For CsCl (rock salt), we seek the share of Cs replaced by Rb that brings the lattice parameter a to 6.532 Å, allowing a deviation of 0.020 Å. The values come from VASP calculations with PBEsol. Calculations are available at 0, 25, 50, 75 and 100 % and at no other settings.

Starting at 75 % gives a value of 6.652 Å. Because one result cannot indicate the direction, and this one lies above the target, a second point at 50 % is calculated. It comes out at 6.745 Å. The value moved away from the target. A run at 100 %, on the other side, yields 6.543 Å. The target of 6.532 Å is thereby met within the tolerance, after three runs in all.